**The mean nearest-neighbour distance of AlN (zinc blende) as a function of thickness of a film with (110) faces**

The question is which thickness of a film with (110) faces gives AlN (zinc blende) a mean nearest-neighbour distance of 1.8811 Å, within 0.0020 Å. Runs at several settings with MACE-MPA-0 in MACE 0.3.16 answer it. For reference, the available settings are 6.2, 9.3, 12.4 and 15.5 Å, and no others.

The first run, at 9.3 Å, gives 1.8636 Å. Since the result is too low and the direction is not yet known, the next run is at 6.2 Å. It yields 1.8430 Å. Since the change went away from the target, the next setting is 12.4 Å, in the other direction. It yields 1.8748 Å. Continuing in the same direction, the next run is at 15.5 Å, with a result of 1.8814 Å. This lies within the tolerance, so the search ends after four runs.

Each run mentioned above is listed here, from first to last.

| thickness (Å) | mean nearest-neighbour distance (Å) |
|---|---|
| 9.3 | 1.8636 |
| 6.2 | 1.8430 |
| 12.4 | 1.8748 |
| 15.5 | 1.8814 |